For ZnO (wurtzite), I need the biaxial strain in the (0001) plane that brings the density to 5.261 g/cm³, within 0.009 g/cm³. The runs use SevenNet-l3i5 in SevenNet 0.13.0. Runs are possible at 0, +1.2, +2.4 and +3.6 % only.

At 0 % the result is 5.442 g/cm³. The value so far is too high. Since stretching a crystal usually lowers its density, I moved to +2.4 %, which gave 5.320 g/cm³.

A straight line through the last two runs reaches the target at about +3.6 %. The nearest setting available is +3.6 %, which gives 5.267 g/cm³. +3.6 % meets the target with 5.267 g/cm³. I needed three runs.